Calculations with HSE06@PBE in GPAW tell us at which thickness of a film with (110) faces the minimum direct gap of LiAgF2 (I-42d) equals 4.0 eV within 0.1 eV. We use crystal structures that PBE relaxed beforehand. The available runs use 3.7, 5.5, 7.3 and 9.2 Å, and nothing lies in between.

At 7.3 Å, the first calculation yields 3.8 eV. The value is too low, but one run cannot tell us the direction. So we try 3.7 Å and obtain 4.5 eV.

Between 3.7 Å and 7.3 Å the value crosses the target, so we calculate at 5.5 Å next and find 4.0 eV. The search ends here, since the result matches 4.0 eV within the tolerance.

The following table collects all the runs from this section in the order of calculation.

```
thickness (Å)  minimum direct gap (eV)
7.3                                3.8
3.7                                4.5
5.5                                4.0
```